**Finding a crystal with the wanted mean nearest-neighbour distance among crystals of space group P4/nmm**

The question was which of 9 crystals of space group P4/nmm had a mean nearest-neighbour distance of 2.4170 Å, within 0.0400 Å. I calculated the mean nearest-neighbour distance for one candidate at a time with MACE-MPA-0+D3(BJ) in MACE 0.3.16. The table below gives the known mean atomic mass of each candidate.

| candidate | mean atomic mass (u) |
|---|---|
| LiHO | 8.0 |
| YInN2 | 57.9 |
| CeHfO4 | 63.8 |
| LaCuSeO | 74.4 |
| ScBiS2O | 66.8 |
| KLiTe | 57.9 |
| Na2InH4ClO4 | 22.0 |
| BaNaZrBiO6 | 55.7 |
| YBiS2O | 75.6 |

Among crystals of space group P4/nmm, earlier results showed mean atomic mass and mean nearest-neighbour distance mostly rising together: a higher mean atomic mass usually meant a larger mean nearest-neighbour distance. This guided the choice. The first candidate was YInN2, and its mean nearest-neighbour distance came out as 2.2903 Å. That was too low, so I took a crystal with a higher mean atomic mass next: CeHfO4, with a mean atomic mass of 63.8 u. It gave 2.2554 Å. The step to CeHfO4 led away from the target, against expectation, so the mean atomic mass did not tell the whole story. The search continued. Since the value was too low, I went for LaCuSeO, with a higher mean atomic mass of 74.4 u. It came out at 2.4347 Å. That matched the target of 2.4170 Å within the tolerance, which made this crystal the answer.